## Search among crystals that contain beryllium for a target electronic permittivity

The question was which of 13 crystals that contain beryllium had an electronic permittivity of 4.3, within 0.1. It was answered by r2SCAN calculations in the unnamed plane-wave code, one candidate after another.

For each candidate, the minimum direct gap from earlier calculations is given here.

```
candidate           minimum direct gap (eV)
MgBeC4 (Cmmm)                          2.94
Zn4BeSe5 (I-4)                         2.35
Be4S3O (P-43m)                         2.98
Mg3BeTe4 (P-43m)                       3.00
BeS (zinc blende)                      6.23
BeCd2Se2S (I-4m2)                      1.72
BeO (P4_2/mnm)                         8.12
BeAg2SnS4 (I-4)                        1.41
BeSe (zinc blende)                     5.04
Be5CdTe6 (P31m)                        2.75
Mg4BeSe5 (I-4)                         3.46
ZnBe3SeS3 (R3m)                        3.31
Be4SeS3 (P-43m)                        3.12
```

Candidates were chosen using a trend seen in earlier results for crystals that contain beryllium, where a larger minimum direct gap mostly came with a lower electronic permittivity.

BeAg2SnS4 was taken as the first candidate. Its electronic permittivity was 6.7. The value exceeded the target, so the search moved to a larger minimum direct gap, taking BeSe (5.04 eV). It gave 5.6. Since the value was too high, BeO was calculated next, as its minimum direct gap of 8.12 eV was larger. The result was 2.9. A straight line through the last two results put the target at a minimum direct gap of about 6.52 eV. Of the crystals left, BeS came nearest (6.23 eV), and it gave 4.9. No crystal was found. Over four runs, the computed values, together with the search rule, narrowed the expected minimum direct gap to the range from 6.23 eV to 8.12 eV. No untried candidate lay in this range. The closest computed value was 4.9, for BeS.